# Finding the biaxial strain in the (001) plane that gives SrPtGe3 (I4mm) a target volume per atom

The volume per atom of SrPtGe3 (I4mm) should come to 19.393 Å³, within 0.040 Å³. I search over the biaxial strain in the (001) plane, with PBEsol in GPAW. I can only run the calculation at -4.5, -3, -1.5 and 0 %.

I begin with 0 % and get 20.292 Å³. I need to correct a value that is too high. Given that stretching a crystal usually gives it more volume, the setting to try is -3 %. It yields 19.700 Å³. A straight line through the last two runs reaches the target at about -4.6 %. The nearest setting available is -4.5 %, which gives 19.394 Å³. That meets the target of 19.393 Å³, and I end the search.